Finding the pressure that gives LaVO4 (I4_1/amd) the wanted volume per atom

We want to find the pressure at which LaVO4 (I4_1/amd) has a volume per atom of 14.726 Å³, give or take 0.030 Å³. To find it, we run PBEsol in the unnamed code. Runs exist for 0, 1.5, 3 and 4.5 GPa. Those are the only settings we can pick from.

Starting at 0 GPa, the result is 14.931 Å³. The current value is too high. It is known that pressure lowers the volume per atom. Following that, the next setting is 1.5 GPa, with a result of 14.739 Å³. So the result falls within the tolerance, and the search is finished after two runs.